The goal is a volume per atom of 16.82 Å³ for HfTi2Si2 (I4/mmm), with a tolerance of 0.05 Å³. We vary the biaxial strain in the (110) plane and calculate each case with PBE in VASP. Only a fixed set of settings can be run: -2.4, -1.2, 0, +1.2 and +2.4 %.

At 0 %, the starting point, the value comes out as 16.55 Å³. Here the result is too low. Since stretching a crystal usually gives it more volume, we can tell where to look rather than guess. The next run uses +1.2 %, and it yields 16.80 Å³. The result lies within the tolerance, so no further runs are needed.